# Finding a target density of states near the Fermi level among crystals that contain niobium

Here we search 10 crystals that contain niobium for a density of states near the Fermi level of 0.636 states/eV per atom, allowing 0.020 states/eV per atom. The calculations use vdW-DF-cx in SIESTA and treat one candidate at a time.

The following table gives the mean nearest-neighbour distance for each candidate, as obtained in earlier calculations.

```
candidate,structure,mean nearest-neighbour distance (Å)
NbO2,rutile,2.02
NbPt2Se6,C2/m,2.56
Nb2PdS6,C2/m,2.41
TaNbW2,P4/mmm,2.78
NbPI,P-6m2,2.68
NbNiS4,P-6m2,2.37
Ti2TaNbN4,P2/m,2.13
NbSeS,P-3m1,2.52
Nb3Zn,Pmm2,2.66
TiNbSi2,Cmmm,2.58
```

The choice is guided by what earlier results show for crystals that contain niobium. Within this group, a larger mean nearest-neighbour distance mostly comes with a higher density of states near the Fermi level.

For NbO2, the first crystal we calculate, the density of states near the Fermi level is 0.504 states/eV per atom. This is too low, so we turn to a crystal with a larger mean nearest-neighbour distance: Ti2TaNbN4, whose mean nearest-neighbour distance is 2.13 Å. It gives 0.422 states/eV per atom. This result for Ti2TaNbN4 lies further from the target, which the rule of thumb did not predict. So the mean nearest-neighbour distance is only part of the picture, and we carry on. We are below the target, and a crystal with a larger mean nearest-neighbour distance comes next: NbNiS4, at 2.37 Å. Its result is 0.583 states/eV per atom. From a linear estimate based on the last two runs, the target should lie at a mean nearest-neighbour distance near 2.45 Å. The closest candidate left is Nb2PdS6, with 2.41 Å. Its result is 0.158 states/eV per atom. The result for Nb2PdS6 moved away from the target, against the rule of thumb, so the mean nearest-neighbour distance is not all that counts. We continue the search. Since the value is too low, the next candidate should have a larger mean nearest-neighbour distance. We take TaNbW2, with 2.78 Å, which gives 0.639 states/eV per atom. Since this falls within the tolerance, this crystal is the answer, found after five runs.